**Screening films that contain fluorine for a target ionisation energy**

The workflow calculates the ionisation energy of 11 films that contain fluorine, one at a time. It stops when a result lies within 0.200 eV of 5.750 eV. The calculations use PBE0@PBE in GPAW. PBE was used for an earlier relaxation of the crystal structures. For each candidate, the band gap is already known from earlier calculations. The table shows these values.

```
candidate        crystal structure                     film  band gap (eV)
Ca2ClF3(010)                     –   8 Å, Cl at the surface           5.86
KF(001)                  rock salt                   13.5 Å           7.78
Cs2GeF6(110)                 Fm-3m                   13.0 Å           8.87
NaHClF(11-20)                  R3m                    8.1 Å           7.05
CsLaNF(11-20)                  R3m                    3.9 Å           2.50
NaYF4(11-20)                  R-3m                    5.9 Å           8.84
YTeF(100)                   P4/nmm                    8.1 Å           2.85
SrCa2Br2F4(110)                  –  10 Å, Br at the surface           6.21
Ca2HF3(010)                      –    8 Å, H at the surface           5.46
SnF2(001)                 P4_12_12                   10.7 Å           5.09
CdF2(111)                 fluorite                    9.5 Å           5.90
```

Earlier results cover films that contain fluorine. They show that a larger band gap mostly comes with a higher ionisation energy. The workflow uses this to pick candidates.

Candidate one is Cs2GeF6(110). It yields 10.276 eV. The value exceeds the target. A crystal with a smaller band gap is chosen next: SnF2(001), at 5.09 eV. It gives 6.810 eV. The target is lower than this result. The next choice is YTeF(100), whose band gap is smaller, at 2.85 eV. It gives 5.656 eV. The target of 5.750 eV is met by this crystal. The search stops after three runs.